Progress report: searching crystals of space group Cm that contain tellurium for a given density

I have 11 crystals of space group Cm that contain tellurium to choose from, and I want one with a density of 5.581 g/cm³ within 0.100 g/cm³. I compute the density for one candidate at a time, with PET-OMat-S in UPET. Here is the mean atomic mass of every candidate, known in advance.

| candidate | mean atomic mass (u) |
|---|---|
| Sn4TeSe2S5 | 77 |
| MgZnPb2Te4 | 127 |
| Cd6Te5S | 112 |
| MgZn2HgTe4 | 108 |
| Zn4Te2SeS | 78 |
| ZnCd3Te2Se2 | 102 |
| Hg2TeS | 140 |
| Ge2TeSe | 88 |
| Ir3TeSe5 | 122 |
| Sn2TeSe | 111 |
| Pb2TeSe | 155 |

Among crystals of space group Cm that contain tellurium, earlier results show that a higher mean atomic mass mostly goes with a higher density. I let this guide which candidate to try. I started with Sn4TeSe2S5. Its density comes out as 4.811 g/cm³. Since the result is too low, I moved to Ge2TeSe, whose mean atomic mass is higher at 88 u. The result is 5.564 g/cm³. The calculation for Ge2TeSe gives 5.564 g/cm³, which meets the target. I needed two runs.